The aim is to find which of 12 crystals that contain cobalt has a density of states near the Fermi level of 0.884 states/eV per atom, to within 0.020 states/eV per atom. The density of states near the Fermi level is calculated for one candidate at a time with PBE in GPAW.

Each candidate's mean nearest-neighbour distance is already known from earlier work and is given in the table below.

\begin{tabular}{lrr}
\hline
candidate & structure & mean nearest-neighbour distance (Å) \\
\hline
VCo2Si & Heusler & 2.4610 \\
CoSbS & Pmn2\_1 & 2.3531 \\
Al3Co4Si & R3 & 2.3455 \\
MgFeCo2 & P4/mmm & 2.4934 \\
MnFeCo2 & P4/mmm & 2.4700 \\
ScCo3B2 & P6/mmm & 2.1792 \\
AlCo3 & Immm & 2.4582 \\
TaAlCoCu & P4mm & 2.5357 \\
CoHgPb4 & I422 & 3.0311 \\
CoCuSnBi & P3m1 & 2.5905 \\
Co3PtSi4 & R3 & 2.3712 \\
CoSi2 & CdI2 type & 2.3380 \\
\hline
\end{tabular}

Candidates are picked using a trend seen in earlier results for crystals that contain cobalt, where a larger mean nearest-neighbour distance mostly goes with a higher density of states near the Fermi level.

Starting with CoSi2, the result is 0.574 states/eV per atom.

The result falls short of the target, so a crystal with a larger mean nearest-neighbour distance is needed. CoCuSnBi, with 2.5905 Å, gives 0.671 states/eV per atom.

This is too low, so a crystal with a larger mean nearest-neighbour distance is tried next: CoHgPb4, whose mean nearest-neighbour distance is 3.0311 Å. It gives 0.891 states/eV per atom.

This is the crystal being sought, so the search ends here.